### Tuning the lattice parameter b of AlB3N4 (Imm2) by pressure

This search finds the pressure for which AlB3N4 (Imm2) reaches a lattice parameter b of 12.892 Å, with a tolerance of 0.060 Å. Runs use r2SCAN+D3(BJ) in VASP. The answer must come from runs at 0, 1.5, 3 and 4.5 GPa, since these are the only settings that can be computed.

Run 1 is at 3 GPa: 12.518 Å. Pressure usually shortens the lattice parameters. As the value is too low, 0 GPa is the next setting to try. It gives 13.361 Å. A linear estimate from the last two runs puts the target at about 1.7 GPa. The run at 1.5 GPa, the closest setting, gives 12.866 Å. The target is met within the tolerance, which ends the search.